The question is at what pressure the band gap of ZrSiO4 (I4_1/amd) reaches 4.84 eV, to within 0.06 eV. It is answered by calculations with PBE in the unnamed code. We can run at 0, 9, 15, 18, 30, 60 and 75 GPa and at no other settings.

At 30 GPa the calculation returns 5.26 eV.

As the value is too high and a single run gives no direction, the next run is at 18 GPa. It comes out at 5.04 eV.

A straight line through the last two runs reaches the target at about 7.1 GPa. The nearest setting available is 9 GPa, which gives 4.84 eV.

Inside the tolerance, so no further runs are needed. Three runs in all.

Table of runs below, listed in the order they were carried out.

| pressure (GPa) | band gap (eV) |
|---|---|
| 30 | 5.26 |
| 18 | 5.04 |
| 9 | 4.84 |